Which of the 8 crystals of three elements has an effective hole mass of 3.585 mₑ? A result within 0.100 mₑ is accepted, and the effective hole mass is obtained for each candidate separately from r2SCAN calculations in GPAW.

Earlier calculations give the band gap of the candidates, which is tabulated below.

```
candidate  structure  band gap (eV)
Ca3Te2Se       P-6m2            2.0
CaZnO2          Cmmm            2.1
KAlF4          I-4m2            7.5
Cd3TeSe2      Cmc2_1            0.7
Al5AsP4         Imm2            1.8
CaZnO2           R3m            2.0
AlIn5N6           R3            0.6
YIn4N5          I4/m            0.9
```

The selection is guided by earlier results for crystals of three elements, in which a larger band gap mostly accompanies a larger effective hole mass. The search is begun with Al5AsP4, for which 0.449 mₑ is obtained. Since the result falls short of the target, the next candidate should have a larger band gap. KAlF4 is chosen (7.5 eV), and 3.567 mₑ is obtained. Since the target of 3.585 mₑ is met within the tolerance, this crystal is taken as the answer.